Which biaxial strain in the (0001) plane brings the band gap of Cd2GeSnO6 (R3) to 2.41 eV within 0.02 eV? HSE06@PBE runs in GPAW decide it. Relaxation of the structures was done earlier, with PBE. Choice of setting is restricted to 0, +0.8, +1.6 and +2.4 %.

Beginning at 0 %: 2.59 eV.
Too high at the first run, which used the outermost setting. The next run therefore uses +1.6 % and gives 2.40 eV.
This is within tolerance, and the search ends after two runs.